### Selecting a crystal with a target effective electron mass from crystals that contain germanium

From 8 crystals that contain germanium, a crystal with an effective electron mass of 0.617 mₑ, within 0.020 mₑ, was sought. Each candidate was calculated individually with RPBE in SIESTA.

Earlier calculations had given the band gap of every candidate. These values are collected in the following table.

```
candidate,structure,band gap (eV)
HfSi2GeO8,Immm,1.74
Zr2GeO6,C2,4.40
SiGeO4,C222_1,3.88
Li2ZnGe2O6,P2,2.62
SiGeO4,P2_1,3.66
GeO2,rutile,0.48
Si6GeSnO16,C2,3.60
Si2GeSnO8,Pmmm,1.20
```

The choice was guided by earlier results for crystals that contain germanium, in which a larger band gap mostly went with a larger effective electron mass.

A first calculation for GeO2 yielded an effective electron mass of 0.161 mₑ. As the last result was too low, the search moved to a larger band gap and took HfSi2GeO8 (1.74 eV), giving 0.318 mₑ. The straight line through the previous two results reached the target at a band gap of about 4.14 eV. Among those left, SiGeO4 (C222_1) was nearest, at 3.88 eV, and its result was 0.617 mₑ. This matched the target of 0.617 mₑ within the tolerance, so this crystal was the one being looked for.